The aim is to find the biaxial strain in the (001) plane at which the density of Be2GeSnAs4 (I-4) reaches 5.12 g/cm³ within 0.01 g/cm³. Each run uses HSE06 in the unnamed code. Only the settings -1, 0, +1 and +2 % are available for calculation.

The search starts at 0 %, which gives 5.05 g/cm³.

The last result was too low. The relevant physical fact is that stretching a crystal usually lowers its density. Accordingly, -1 % was chosen next. This run gave 5.12 g/cm³. This result matches the target of 5.12 g/cm³ within the tolerance. The search ends here, after two runs.